## Target density of CeIr3B (Pm-3m): search over the biaxial strain in the (001) plane

The density of CeIr3B (Pm-3m) is to be brought to 16.201 g/cm³, within 0.020 g/cm³, by choosing the biaxial strain in the (001) plane. Calculations use PBEsol in VASP. Only the settings -2.4, -1.6, -0.8 and 0 % are available for calculation.

The search starts at 0 %, which gives 16.061 g/cm³. The search has so far given a value that is too low. We used the fact that stretching a crystal usually lowers its density to choose the next setting. That setting is -0.8 %. The result is 16.208 g/cm³. The target is met within the tolerance. The search ends with this run. Interpolating between the runs, the exact target of 16.201 g/cm³ lies at about -0.762 %.